### Screening of crystals of space group P-6m2 for elastic constant C13

The search seeks, among 13 crystals of space group P-6m2, one with an elastic constant C13 of 85.8 GPa to within 6.0 GPa, calculating each candidate in turn with MACE-MPA-0 in MACE.

Earlier calculations provide the volume per atom for every candidate, as shown below.

```
candidate    volume per atom (Å³)
Sc2CdSnO6                  13.648
Rh6WMo                     14.335
TaVBe2B2                    9.223
TiNbAlC                    14.356
TiCo4Ge                    11.922
Ni7Si4                     11.588
NdGaGe                     22.230
ZrVN2                      10.362
Ti12Zn2TlSn                17.273
Fe3Mo3Sn2                  15.569
Ga2CuAuO4                  12.078
La2CuP2Se                  30.851
AlNi3Bi                    15.662
```

Candidates are selected according to a trend among crystals of space group P-6m2: earlier results show that a larger volume per atom mostly goes with a lower elastic constant C13.

Calculation begins with Fe3Mo3Sn2, whose elastic constant C13 is 68.5 GPa.

To raise the result, Sc2CdSnO6, with a smaller volume per atom of 13.648 Å³, is calculated next: 79.5 GPa.

The last two results, joined by a straight line, point to a volume per atom near 12.548 Å³. Among those left, Ga2CuAuO4 at 12.078 Å³ is closest, and it gives 85.4 GPa.

This crystal is therefore the one sought, and the search ends.